The biaxial strain in the (100) plane at which AlInP2 (P-4m2) has the wanted minimum direct gap

Goal: find the biaxial strain in the (100) plane at which AlInP2 (P-4m2) has a minimum direct gap of 2.662 eV (±0.020 eV). All runs used GLLB-SC in GPAW 26.7.0. The structures were relaxed with PBEsol beforehand. Runs are only available at 0, +0.8, +1.6 and +2.4 %.

The first run, at 0 %, gives 2.889 eV. The value from the first run, at the edge of the available settings, is too high. That leaves one direction only, and +1.6 % gives 2.650 eV.

This is within the tolerance, and the search is done. For exactly 2.662 eV, interpolation gives about +1.520 %.